Setting the pressure so that Ca5Se4O (I4/mmm) has the required density

The density of Ca5Se4O (I4/mmm) is to be brought to 3.814 g/cm³, within 0.020 g/cm³, by choosing the pressure. Each run is an optB88-vdW calculation in SIESTA. Calculations can only be run at the following settings: 0, 2, 4 and 8 GPa.

We start at 0 GPa and obtain 3.693 g/cm³. At present the value is too low. It is known that pressure raises the density, so the search moves to 4 GPa. This gives 3.942 g/cm³.

A linear estimate from the last two runs puts the target near 1.9 GPa. We take the closest setting, 2 GPa, and obtain 3.824 g/cm³. This is within the tolerance of the target, so the search ends here.

All the runs mentioned so far are given in the table below, in the order of calculation.

```
pressure (GPa)	density (g/cm³)
0	3.693
4	3.942
2	3.824
```